### Determination of the pressure at which MnHO2 (P2_1/c) attains a target band gap

To locate the pressure giving a band gap of 3.038 eV (within 0.020 eV) for MnHO2 (P2_1/c), a series of HSE06 calculations was run in VASP. All crystal structures had been relaxed with r2SCAN before these calculations. The grid of settings comprised 0, 4, 8 and 16 GPa only.

At 0 GPa, the initial calculation yielded 3.152 eV. Since the result from the extreme setting used first was too high, all remaining candidates lay on one side of it. The run with 8 GPa followed and yielded 2.945 eV. The straight line through the previous two runs crossed the target at about 4.4 GPa. At 4 GPa, the setting nearest to this, the value was 3.040 eV. This lay close enough to the target of 3.038 eV, and the search stopped after three runs.